### Adjusting biaxial strain in the (001) plane to obtain a given band gap for BaZrO3 (cubic perovskite)

Using CP2K with PBE, I determine at which biaxial strain in the (001) plane the band gap of BaZrO3 (cubic perovskite) is 2.98 eV, to within 0.02 eV. The protocol allows runs at 0, +1.5, +3 and +4.5 % and at no other settings.

I start at +1.5 %. The result is 2.93 eV. Too low so far. Since a single point does not tell me the direction, I run at 0 % as well and obtain 3.05 eV. I stop here with no setting inside the tolerance. The results for the adjacent settings 0 % and +1.5 % lie on either side of 2.98 eV. Of these, +1.5 % comes closer, at 2.93 eV. Interpolating linearly between them, I would expect the target at about +0.9 %.